**Search among crystals that contain gallium for a target band gap**

Among 9 crystals that contain gallium, one with a band gap of 1.926 eV (tolerance 0.100 eV) is sought. Each candidate is calculated in turn at the r2SCAN0 level in VASP 6.6.1. All calculations used geometries relaxed beforehand with r2SCAN. The mean atomic mass of each candidate is already known and is listed below.

| candidate | structure | mean atomic mass (u) |
|---|---|---|
| GaCuHg2S4 | I-4 | 82.84 |
| GaIn4P5 | I-4 | 68.39 |
| GaIn4Sb5 | I-4 | 113.78 |
| BaHfGa2O6 | P4/mmm | 55.13 |
| GaIn4N5 | I-4 | 59.90 |
| GaIn4As5 | I-4 | 90.36 |
| VGaO4 | Cmcm | 30.78 |
| Al2GaIn5Te8 | C2 | 107.41 |
| AlGa7C6 | Pm | 41.94 |

For crystals that contain gallium, earlier results indicate that a higher mean atomic mass mostly goes with a smaller band gap. The next candidate is chosen on this basis.

1. The first candidate is BaHfGa2O6. Its band gap comes out as 4.190 eV.
2. The result exceeds the target. The next candidate has a higher mean atomic mass: GaIn4As5 (90.36 u), which gives 1.365 eV.
3. A linear estimate from the last two results gives a mean atomic mass of roughly 83.36 u. The closest remaining candidate is GaCuHg2S4 (82.84 u), with a result of 1.856 eV.

GaCuHg2S4 meets the target with 1.856 eV, after three runs.